### On the share of Se replaced by S needed for a given effective hole mass in GeSnSe4 (single layer)

The question here is the share of Se replaced by S at which GeSnSe4 (single layer) attains an effective hole mass of 0.373 mₑ, within 0.006 mₑ, and it is answered by calculations with SCAN in VASP 6.6.1. Structural relaxation preceded these calculations and was done with PBEsol. Runs could be performed at 0, 25, 62.5 and 100 % and at no other settings.

A first calculation at 0 % gives 0.329 mₑ. With the first run placed at the extreme end of the range and its result too low, the search could only move in one direction. 25 % was therefore tried next, giving 0.338 mₑ.

Going further in the same direction, a run at 62.5 % gives 0.371 mₑ. That result is within the tolerance, and no further runs were needed.